To identify which of 11 crystals that contain selenium reaches an elastic constant C11 of 96 GPa within 2 GPa, the elastic constant C11 is calculated candidate by candidate with PET-OMat-S as implemented in UPET 0.3.1. The mean nearest-neighbour distance of each candidate, known from earlier calculations, is listed in the following table.

\begin{tabular}{lr}
\hline
candidate & mean nearest-neighbour distance (Å) \\
\hline
ZnCdSe2 (R3m) & 2.5368 \\
ZnCu2GeSe4 (I-4) & 2.4316 \\
MgCd4SeS4 (R3m) & 2.5520 \\
Zn5Se2S3 (I-4m2) & 2.4009 \\
LiInSe2 (I-42d) & 2.5874 \\
Pb3Te2Se (P-6m2) & 3.2192 \\
YTlSe2 (R-3m) & 3.0030 \\
AlSnAsSe (P4/mmm) & 2.8001 \\
Ag3AsSe4 (I-42m) & 2.5127 \\
Mg5TeSe4 (I-4m2) & 2.6263 \\
MgZn2Se2S (I-4m2) & 2.4528 \\
\hline
\end{tabular}

Among crystals that contain selenium, a larger mean nearest-neighbour distance has been found in earlier results to go mostly with a lower elastic constant C11, and the selection was guided accordingly.

Calculation of Zn5Se2S3 as the first candidate yields 112 GPa. The result lies above the target. Accordingly, MgCd4SeS4, whose mean nearest-neighbour distance of 2.5520 Å is larger, is calculated next and gives 75 GPa. From a straight line through the last two points, the target is expected near a mean nearest-neighbour distance of 2.4662 Å. Among those remaining, MgZn2Se2S (2.4528 Å) is nearest, and its calculation gives 95 GPa. This crystal meets the target within the tolerance and is thus the one being looked for.